We ask which of 13 crystals of space group Cm has a density of 5.46 g/cm³, within 0.20 g/cm³, and calculate the density one candidate at a time with PBEsol in VASP.

The table lists the mean atomic mass of each candidate, which is already known.

```
candidate   mean atomic mass (u)
Fe3CoNi3                      58
GaIn5As6                      91
Mg2BeCdS4                     37
Si8GeSn2Pb                    62
Cd2Hg6SeS7                   108
InB5N6                        21
TaNbAl2O8                     38
Al2GaN3                       28
Ta3NbSe10                    102
CaMg3Se4                      54
YSc2AlGaN5                    35
Al3InCd2O8                    39
TaV2N3                        54
```

Among crystals of space group Cm, a higher mean atomic mass mostly goes with a higher density, according to earlier results. The search uses this to pick the next candidate. For Cd2Hg6SeS7, the first candidate, we obtain a density of 6.97 g/cm³. Too high. The next candidate, GaIn5As6, has a lower mean atomic mass (91 u) and yields 5.55 g/cm³. With this result the search finds its crystal and stops after two runs.